## Screening sheets that contain antimony by ionisation energy

The question was which of 15 sheets that contain antimony has an ionisation energy of 4.9 eV, within 0.1 eV. The ionisation energy had to be calculated with rev-vdW-DF2 in VASP for one candidate at a time.

The table below lists the band gap of each candidate, as known from earlier calculations.

| candidate | form | band gap (eV) |
|---|---|---|
| Sb6Te7Se2 | 2 layers | 0.362 |
| Sb2S2O | single layer | 1.787 |
| Ge3Sb2O9 | single layer | 3.973 |
| SbBrO | single layer | 1.770 |
| BiSb3Te2Se4 | 3 layers | 0.410 |
| BiSbTeSe2 | single layer | 0.859 |
| BiSb3Te6 | single layer | 0.764 |
| Sb2Se3 | single layer | 0.798 |
| BiSb3Se6 | single layer | 0.600 |
| Sn2BiSb3Te8 | 2 layers | 0.381 |
| Ge2Bi3SbTe8 | single layer | 0.934 |
| BiSb5Te9 | single layer | 0.724 |
| SnSb2Te4 | parallel, Te over a deeper Te | 0.341 |
| Sb4Te5Se | single layer | 0.592 |
| BiSbSe3 | single layer | 0.679 |

To choose the next candidate, I relied on earlier results for sheets that contain antimony: those with a larger band gap mostly show a higher ionisation energy.

1. For BiSb3Te2Se4, the first candidate, the result was 5.4 eV.
2. That is too high, so I took a crystal with a smaller band gap next: SnSb2Te4, with a band gap of 0.341 eV. It gave 4.9 eV.

This is the crystal sought. The search took two runs in total.